Identification of a crystal with a given band gap among crystals that contain germanium

The question is which of 8 crystals that contain germanium has a band gap of 0.67 eV, within 0.03 eV. The band gap is calculated for one candidate at a time with rev-vdW-DF2 in Quantum ESPRESSO. Values of the formation energy are available for every candidate from prior calculations. They are given in the table.

```
candidate,structure,formation energy (eV/atom)
GeSnSe2,P2_1/c,-0.35
Ti4GeC2,R3m,-0.34
GeSnSe2,Cm,-0.36
TaGeSnC,P3m1,0.59
Ge2SbS2I3,Cmcm,-0.46
Ge5Sn3Se5S3,Pm,-0.37
Ge3PbSe2S2,Imm2,-0.35
CdGe2I6,P-3m1,-0.70
```

Among crystals that contain germanium, a higher formation energy has mostly gone with a smaller band gap in earlier results, and the choice is made accordingly. For GeSnSe2 (Cm), the first candidate, the calculation gives 0.58 eV. Too low a result calls for a lower formation energy. The candidate Ge2SbS2I3, at -0.46 eV/atom, gives 0.74 eV. The last two results, connected by a straight line, point to a formation energy of about -0.42 eV/atom. The next candidate is therefore Ge5Sn3Se5S3, whose formation energy of -0.37 eV/atom is closest. Its result is 0.66 eV. With this result the search among the crystals is complete, after three runs.